### Setting the maximum zone-centre phonon frequency without LO shift of PtMo (Pmma) by varying the biaxial strain in the (010) plane

The maximum zone-centre phonon frequency without LO shift of PtMo (Pmma) depends on the biaxial strain in the (010) plane. Runs with r2SCAN in VASP 6.6.1 are used to find where it comes to 222.73 cm⁻¹, within 1.00 cm⁻¹. Runs can only be done at -2.4, -1.6, -0.8 and 0 %. Nothing in between is available.

We start at -0.8 % and obtain 230.50 cm⁻¹.

This is too high, and a single run does not show which way to go. A second run at -2.4 % gives 242.56 cm⁻¹.

A straight line through the last two runs reaches the target at about +0.23 %. The nearest available setting is 0 %, which gives 223.03 cm⁻¹.

This meets the tolerance, which ends the search after three runs.

All runs from this section appear below in the order of calculation.

```
strain (%),"max. phonon at Γ, no LO shift (cm⁻¹)"
-0.8,230.50
-2.4,242.56
0,223.03
```